The task is to find, among 13 crystals of space group R3m that contain phosphorus, one with an elastic constant C12 of 26.00 GPa within 1.00 GPa. Candidates are calculated one by one with PET-MAD-S 1.6+D3(BJ) in UPET.

The formation energy of each candidate is known from earlier calculations and is listed below.

```
candidate	formation energy (eV/atom)
Zn2PI	-0.4579
SnPbAsP	-0.0230
ZnAlPS	-0.9016
SnPbSbP	0.0486
Al7Sb4P3	-0.3479
SiPbP2	0.0084
Al2PN	-0.8267
Al5AsP4	-0.6886
SnPbBiP	0.0924
GaBP2	-0.2553
Al2AsP	-0.6503
Ga5AsP4	-0.4977
AgBiPCl	-0.3082
```

The search is guided by a trend seen in earlier results for crystals of space group R3m that contain phosphorus: where the formation energy is higher, the elastic constant C12 is mostly lower. The search starts with Al2PN, which gives 61.01 GPa. Since the value lies above the target, SiPbP2 is chosen next for its higher formation energy of 0.0084 eV/atom. It yields 25.63 GPa. The result lies within the tolerance, so this crystal is the one sought. The search took two runs.